## Finding the strain along [010] under uniaxial stress that gives Ag3Sn (Pmmn) a chosen transverse strain

Using HISS in the unnamed code, we vary the strain along [010] under uniaxial stress for Ag3Sn (Pmmn) until its transverse strain comes to 0.37 %, within 0.05 %. Keep in mind that runs can be done only at -1.5, -0.75, +0.75 and +1.5 %.

The first run, at -1.5 %, gives 0.47 %. Because a crystal that is stretched in one direction usually shrinks across it, a value that is too high calls for +0.75 % next. This run gives -0.23 %. The target lies between the results at -1.5 % and +0.75 %, so we try -0.75 %, which lies between them. It gives 0.23 %. Neither -1.5 % nor -0.75 % gives a result within the tolerance, although the target of 0.37 % lies between them and no setting lies between the two. Of these, -1.5 % is closest, with 0.47 %. Drawing a straight line between the two results, the target would be reached at about -1.19 %.